Mean nearest-neighbour distance across crystals that contain arsenic: locating a wanted value

The task is to find which of 12 crystals that contain arsenic has a mean nearest-neighbour distance of 2.33 Å, within 0.01 Å. The mean nearest-neighbour distance is calculated for one candidate at a time with PET-OMAD-S in UPET.

To guide the choice, here is the mean atomic mass of every candidate, known before the search.

```json
[
  {"candidate": "FeAs2", "structure": "Pnnm", "mean atomic mass (u)": 68.56},
  {"candidate": "CuSn4As3", "structure": "P-6m2", "mean atomic mass (u)": 95.39},
  {"candidate": "Al2InAsP2", "structure": "Imm2", "mean atomic mass (u)": 50.94},
  {"candidate": "Re3As2S3", "structure": "P-62m", "mean atomic mass (u)": 100.58},
  {"candidate": "TaAsP", "structure": "P2/c", "mean atomic mass (u)": 95.62},
  {"candidate": "SrHg2AsP", "structure": "P4mm", "mean atomic mass (u)": 118.94},
  {"candidate": "In5Bi2AsP2", "structure": "Cm", "mean atomic mass (u)": 112.89},
  {"candidate": "Al2In2SbAsP2", "structure": "Pm", "mean atomic mass (u)": 67.78},
  {"candidate": "LaCuAs2", "structure": "P4/nmm", "mean atomic mass (u)": 88.08},
  {"candidate": "SnAs2Te4", "structure": "I-4m2", "mean atomic mass (u)": 111.28},
  {"candidate": "Al4SbAsP2", "structure": "R3m", "mean atomic mass (u)": 45.82},
  {"candidate": "In3AsPN", "structure": "P3m1", "mean atomic mass (u)": 77.39}
]
```

The search is guided by a trend seen in earlier results for crystals that contain arsenic. Those with a higher mean atomic mass mostly also have a larger mean nearest-neighbour distance.

Our first calculation, for In3AsPN, gives a mean nearest-neighbour distance of 2.38 Å. The result is above the target. We move to a crystal with a lower mean atomic mass, FeAs2 at 68.56 u, and obtain 2.33 Å. That settles it after two runs: this crystal is the one we were looking for.